Calculations with PBE, run in VASP, can tell us at which share of S replaced by Te the density of GeS (rock salt) comes to 5.29 g/cm³, within a tolerance of 0.09 g/cm³. It helps to keep in mind that the calculations cover just 0, 25, 50, 75 and 100 %, and nothing beyond these settings.

The search opens at 0 %, with a result of 4.33 g/cm³. The first run already used a setting at one end of the available range, and its result came out too low. That leaves only settings on one side to try, so the next run uses 25 %. It gives 4.82 g/cm³. A straight line through the last two runs reaches the target at about 49 %. The nearest available setting is 50 %, which gives 5.28 g/cm³. The value now falls within the accepted range around the target, so the search is complete after three runs.